The question is which of 8 crystals that contain bismuth has a minimum direct gap of 0.391 eV, within 0.080 eV. We calculate the minimum direct gap one candidate at a time with PW91 in SIESTA.

For each candidate, the volume per atom from earlier calculations is listed below.

| candidate | structure | volume per atom (Å³) |
|---|---|---|
| KBiTe2 | R-3m | 37.84 |
| TaBiO4 | C2/c | 13.57 |
| TaBiO4 | I4_1/a | 13.81 |
| AlBiO3 | R-3c | 11.15 |
| AlBiO3 | R3c | 11.40 |
| KMgBi | P4/nmm | 34.52 |
| ScAlBi2O6 | R3 | 12.71 |
| NaBiSe2 | R-3m | 27.89 |

Earlier work on crystals that contain bismuth gives a useful rule of thumb: larger volume per atom, mostly smaller minimum direct gap. That is what steers the next pick.

Starting with TaBiO4 (I4_1/a), we get a minimum direct gap of 3.555 eV.

Since the value is too high, we try KMgBi, which has a larger volume per atom of 34.52 Å³. Result: 0.402 eV.

The search is done, since this crystal is the match. Total: two runs.